Which of the 12 crystals that contain aluminium has a density of 11.6 g/cm³? A result within 0.1 g/cm³ is accepted, and the density is obtained for each candidate separately from PBEsol calculations in VASP 6.6.1. The search is guided by the mean atomic mass, which is known for each candidate and given in the table below.

```
candidate           mean atomic mass (u)
Al2InBN4 (Pm)                       29.5
AlIrMo2 (P4/mmm)                   102.8
Ba2NbAlO6 (Fm-3m)                   49.1
TiAl2 (Cmcm)                        33.9
Al3Cu2Rh (Fmm2)                     51.8
BaZrAl2O6 (P4/mmm)                  37.9
Sc3Al2GaN6 (C2/m)                   28.5
AlGaIn4As6 (Cm)                     83.8
Al2B3N5 (C2)                        15.6
HfAl3 (Cu3Au type)                  64.9
ScAl2InN4 (P-42m)                   33.7
AlIn2Sb2As (P3m1)                   95.8
```

For crystals that contain aluminium, earlier results indicate that the density is mostly higher where the mean atomic mass is higher. This trend is used in choosing the next candidate. AlIn2Sb2As is calculated first. The result is 5.2 g/cm³. Since the result falls short of the target, the next candidate should have a higher mean atomic mass. AlIrMo2 is chosen (102.8 u), and 11.6 g/cm³ is obtained. This result is within the tolerance of the target, so the search among the crystals is complete.